It is to be determined which of 11 crystals of four elements reaches a formation energy of -0.42 eV/atom, with a tolerance of 0.10 eV/atom. The calculations are run one candidate at a time in SIESTA, with WC.

From earlier calculations, the following values of mean nearest-neighbour distance are available for the candidates:

| candidate | mean nearest-neighbour distance (Å) |
|---|---|
| Cd4TeSeS2 (Pm) | 2.578 |
| Zr2HfPb3O9 (Pm) | 2.118 |
| Ca3Ag3AsP2 (P-62m) | 2.755 |
| Al3Sb2As4P (Imm2) | 2.519 |
| Ba4HfSnO8 (C2/m) | 2.232 |
| TiNb2MoN4 (P2/m) | 2.176 |
| ScAlIn2O6 (R3) | 1.995 |
| HfTaWN3 (P3m1) | 2.188 |
| CsRbSCl6 (P4/nmm) | 2.598 |
| ScCdS2Cl (P2/m) | 2.547 |
| GeSb2Te2Se2 (I-4m2) | 2.897 |

The candidates were chosen with the help of a trend seen in earlier results for crystals of four elements: where the mean nearest-neighbour distance is larger, the formation energy is mostly higher as well. The first candidate is Zr2HfPb3O9, for which -2.65 eV/atom is obtained. Since the value is too low, a larger mean nearest-neighbour distance is looked for. Ca3Ag3AsP2 (2.755 Å) is chosen and gives -0.86 eV/atom. Too low a value is found, so the search moves to a larger mean nearest-neighbour distance. For GeSb2Te2Se2, with 2.897 Å, -0.05 eV/atom is obtained. Search outcome: no match. According to the guiding rule and the values computed so far, the wanted crystal should have a mean nearest-neighbour distance in the range 2.755 Å to 2.897 Å. No candidate left untested falls within this range. The closest value, -0.05 eV/atom, was given by GeSb2Te2Se2.